A screen of crystals of space group Cm by transverse speed of sound

The question is which of 12 crystals of space group Cm has a transverse speed of sound of 2.626 km/s, within 0.100 km/s. The transverse speed of sound is calculated with PET-MAD-S 1.6 in UPET, one candidate at a time.

Earlier calculations provide the volume per atom of all candidates, as summarized below.

```
candidate,volume per atom (Å³)
ZrSi3Ge4,18.80
YAl4GaN6,11.71
GaInAsN,18.98
Ga5AsPN3,14.78
AlGa5N6,11.21
AlGaInAs3,24.58
Cd3Hg2Te4S,33.21
In3BAs2P2,22.79
Hf2Pt2SeS7,21.87
Si5Ge3PbC3,16.64
ZnGaAgSe3,24.16
SiGe2Sn3,28.28
```

Earlier results for crystals of space group Cm show that those with a larger volume per atom mostly have a lower transverse speed of sound, and this guides the choice of candidates.

The first candidate is Hf2Pt2SeS7, with a transverse speed of sound of 1.919 km/s. The next candidate, Si5Ge3PbC3, has a smaller volume per atom of 16.64 Å³, chosen because the last result was too low. Its result is 3.478 km/s. Joining the last two points by a straight line gives about 19.50 Å³ as the volume per atom for the target. Among those left, GaInAsN at 18.98 Å³ is nearest, with a result of 2.580 km/s. This is the crystal that matches 2.626 km/s, found after three runs.